The problem is to find which of 8 crystals of space group Pm that contain phosphorus has a band gap of 1.9 eV, within 0.1 eV. The band gap is calculated with r2SCAN+rVV10 in VASP, for one candidate at a time. The geometries were not optimized anew: they had been relaxed beforehand with PBEsol. Each candidate's mean atomic mass is known already, and the table below lists it.

```
candidate     mean atomic mass (u)
Al6Sb2AsP3                   47.77
SiGe5P8                      45.64
B6Sb2AsP3                    39.69
GaIn3SbP3                    78.61
Al5GaP6                      32.54
Li6VPO8                      15.72
GaIn5Sb3As2P                 99.16
HfTiNb4Mn2P4                 69.31
```

The choice is guided by a tendency seen in earlier results for crystals of space group Pm that contain phosphorus: a higher mean atomic mass mostly goes with a smaller band gap.

The search starts at Li6VPO8, whose calculated band gap is 4.3 eV.

As the result is too high, we proceed to HfTiNb4Mn2P4, whose mean atomic mass of 69.31 u is higher. The calculation gives 0.0 eV.

A straight line through the last two results puts the target at a mean atomic mass of about 45.63 u. Of the remaining candidates, SiGe5P8 comes nearest (45.64 u), and it gives 0.0 eV.

Since the value is too low, the next candidate should have a lower mean atomic mass. We choose Al5GaP6 (32.54 u), which gives 1.9 eV.

The result matches the target of 1.9 eV within the tolerance, so this is the crystal we were looking for.